Tuning the mean nearest-neighbour distance of Ti8Si7Ge (Pmmm) by strain along [100] under uniaxial stress

This search looks for the strain along [100] under uniaxial stress at which Ti8Si7Ge (Pmmm) has a mean nearest-neighbour distance of 2.5935 Å, within 0.0010 Å. Each run uses PBEsol in the unnamed code. Runs are available only at -2.4, -1.6, -0.8 and 0 %.

The first setting is 0 %. It gives 2.6145 Å.

The last result was too high. The next setting was chosen on the side indicated by a known effect. That effect is that stretching a crystal usually moves its atoms apart. With -0.8 %, the value is 2.6075 Å.

From a straight line through the last two runs, the target lies at about -2.40 %. At -2.4 %, the nearest setting, the result is 2.5941 Å.

The target of 2.5935 Å is reached within the tolerance. The search ends here after three runs.